Among 13 crystals with the half-Heusler structure, the crystal with a density of states near the Fermi level of 0.437 states/eV per atom, within 0.040 states/eV per atom, was searched for by calculating candidates individually with PBE in SIESTA.

Prior calculations have established the mean nearest-neighbour distance of all the candidates, and we summarise them as follows.

| candidate | mean nearest-neighbour distance (Å) |
|---|---|
| VNiSi | 2.37 |
| HfAgSn | 2.90 |
| InAuPd | 2.76 |
| VPtSi | 2.52 |
| LuAuSn | 2.89 |
| MnAuSi | 2.61 |
| NiSiAs | 2.48 |
| TaNiSi | 2.46 |
| AuSiAs | 2.72 |
| ZnAlPd | 2.57 |
| PtMoSi | 2.57 |
| AlCoNi | 2.38 |
| NiSiGe | 2.44 |

Earlier data for crystals with the half-Heusler structure suggest that the mean nearest-neighbour distance and the density of states near the Fermi level vary in opposite directions: where the mean nearest-neighbour distance is larger, the density of states near the Fermi level is mostly lower. The choice of candidates followed this pattern. The search started with MnAuSi, yielding 0.219 states/eV per atom. To raise the value, a candidate with a smaller mean nearest-neighbour distance was selected. VPtSi, with 2.52 Å, gave 0.797 states/eV per atom. The result lies above the target. The next candidate, ZnAlPd, has a larger mean nearest-neighbour distance (2.57 Å) and gave 0.411 states/eV per atom. As the value lies within the tolerance, this is the crystal sought, found after three runs.